**A survey of bismuth-doped crystals in search of a wanted substitution energy**

We want to find, among 14 bismuth-doped crystals, one whose substitution energy is 7.9 eV to within 0.3 eV. Each candidate is calculated in turn with PBEsol in the unnamed code. For each candidate the distance to the site's neighbours is already known from earlier calculations. These values are collected below.

```
candidate   crystal structure                                                                 defect  mean distance to neighbours (Å)
YScSi2O7                   C2                                             Bi-doped, cell of 33 atoms                            2.077
GeSn2Te4                  P-1                                             Bi-doped, cell of 35 atoms                            3.114
SiO2                   P3_221                                             Bi-doped, cell of 27 atoms                            2.098
Cd2TeSe                  P3m1                                             Bi-doped, cell of 32 atoms                            2.973
HfSiC2                 Cmc2_1  Bi-doped, +1.5% biaxial strain in the (10-10) plane, cell of 32 atoms                            2.294
PtN2                     Pa-3                                             Bi-doped, cell of 24 atoms                            2.279
WSiGe                    Amm2                                             Bi-doped, cell of 24 atoms                            2.809
Ga4SnSb2Te              I-42m                                             Bi-doped, cell of 32 atoms                            2.726
Mo3Sn                   Pm-3n                                             Bi-doped, cell of 32 atoms                            2.866
Si3GeC2                Cmc2_1                                             Bi-doped, cell of 24 atoms                            2.688
InCdSbTe                  R3m                                             Bi-doped, cell of 28 atoms                            2.868
Sb4Te3S3                    –                                      Bi-doped, sheet, cell of 20 atoms                            3.195
ZrTiPd2Si4                 Pm                                             Bi-doped, cell of 32 atoms                            2.792
Si2Ge2SnC                  Cm                                             Bi-doped, cell of 36 atoms                            2.695
```

Earlier results for bismuth-doped crystals show that those with a larger distance to the site's neighbours mostly have a lower substitution energy. This guides the choice of the next candidate. The first candidate is Bi-doped SiO2, and its substitution energy comes out as 7.3 eV. This is too low, so we turn to a crystal with a smaller distance to the site's neighbours: Bi-doped YScSi2O7, with 2.077 Å. It gives 7.9 eV. This crystal is the one we were looking for, found after two runs.